Picking out one of the crystals that contain indium by its shear modulus

Target: a shear modulus of 149.50 GPa, within 0.80 GPa, among 9 crystals that contain indium. Each candidate is calculated separately with r2SCAN+D4 in VASP.

Here is the volume per atom for each candidate, taken from earlier calculations.

| candidate | structure | volume per atom (Å³) |
|---|---|---|
| AlGaIn2As4 | Pmm2 | 25.239 |
| GaInCu2O4 | P2/m | 12.218 |
| AlGaIn2As2P2 | Pmm2 | 23.903 |
| InN | zinc blende | 15.537 |
| GaInAg2O4 | P2/m | 13.244 |
| InP | zinc blende | 25.473 |
| In2Au | antifluorite | 23.405 |
| In2AsP | R-3m | 21.601 |
| InB3N4 | P-43m | 8.020 |

For crystals that contain indium, previous results show the shear modulus is mostly lower where the volume per atom is larger. We use this to pick the next candidate.

Starting with InP, the calculated shear modulus is 34.90 GPa. That's too low, so next is a crystal with a smaller volume per atom: InB3N4, at 8.020 Å³. It gives 149.97 GPa. This crystal fits the target of 149.50 GPa. The search ends here.